Calculations with MACE-MPA-0 in MACE are used to search 13 crystals of space group P4/mmm for one with a mean nearest-neighbour distance of 2.24 Å, within 0.03 Å. Only one candidate is calculated at a time. Below, each candidate is listed together with its known mean atomic mass.

```
candidate  mean atomic mass (u)
TiZn2Pd                      71
NbTeF2                       65
ScTaSn2O6                    56
Rb2Hf2O5                     68
Ti2NbMoN4                    43
FeCuPt2                     127
InBi2BrO4                    85
Ta3Ru5W2                    142
La2AsN                       92
HfVCN                        64
ZnPd                         86
NaTi2BiO6                    42
La2GaCu                     103
```

The selection is guided by earlier results for crystals of space group P4/mmm, in which a higher mean atomic mass mostly accompanies a larger mean nearest-neighbour distance. The search is begun with InBi2BrO4, for which 2.41 Å is obtained. This is too high, so a crystal with a lower mean atomic mass is taken next: Rb2Hf2O5, whose mean atomic mass is 68 u. It gives 2.24 Å. Since the target of 2.24 Å is met within the tolerance, this crystal is taken as the answer.